Calculations with HSEsol in the unnamed code are run on one candidate at a time to find which of 10 crystals that contain silicon has a band gap of 1.1 eV, within 0.2 eV. The crystal structures used here had already been relaxed with PBE before these calculations were run. Before any calculation of the target property, the mean atomic mass of every candidate was already available, as listed below.

| candidate | structure | mean atomic mass (u) |
|---|---|---|
| Zr2HfTiSi4O16 | C2 | 32.4 |
| SiGe3 | R-3m | 61.5 |
| Ru2SiGe | P2_1 | 75.7 |
| ZrHfSi2O8 | I-4 | 37.8 |
| MgZnSi2O6 | R3 | 24.2 |
| SiC | R3m | 20.0 |
| ZrTiSi2O8 | I-4 | 26.9 |
| Zr2HfSiO8 | Pmm2 | 43.1 |
| Si5Sn2C | Cm | 48.7 |
| SiGe6Sn5 | P31m | 88.1 |

In earlier results for crystals that contain silicon, a smaller band gap mostly appears together with a higher mean atomic mass, and the search used this relation to decide which candidates to calculate. Calculating ZrTiSi2O8 first yields a band gap of 4.0 eV. To bring the value down, the search turns to Si5Sn2C, which has a higher mean atomic mass of 48.7 u. Its result is 0.0 eV. A straight line through the last two results puts the target at a mean atomic mass of about 42.7 u. Of the candidates left, Zr2HfSiO8 comes closest, with 43.1 u, and gives 3.0 eV. For this search, the expected mean atomic mass lay between 43.1 u and 48.7 u, as indicated by the results so far and by the rule used to choose candidates. Since no untried candidate has a mean atomic mass in that window, the search was ended there. The closest value came from Si5Sn2C, at 0.0 eV.